Mean nearest-neighbour distance of LiNbO3 (R-3c) as a function of biaxial strain in the (11-20) plane

For LiNbO3 (R-3c), which biaxial strain in the (11-20) plane gives a mean nearest-neighbour distance of 1.9887 Å? Within 0.0020 Å is close enough. Calculations with PBE in SIESTA will tell. The available settings are -3, -2, -1 and 0 %. No others can be run.

We start at -2 %. The result is 1.9741 Å. The result so far is too low. Physics gives a guide here: stretching a crystal usually moves its atoms apart. Following it, we choose 0 % and obtain 2.0006 Å. On a straight line through the last two results, the target lies at about -0.9 %. At -1 %, the nearest available setting, we get 1.9890 Å. The target is met, so the search finishes.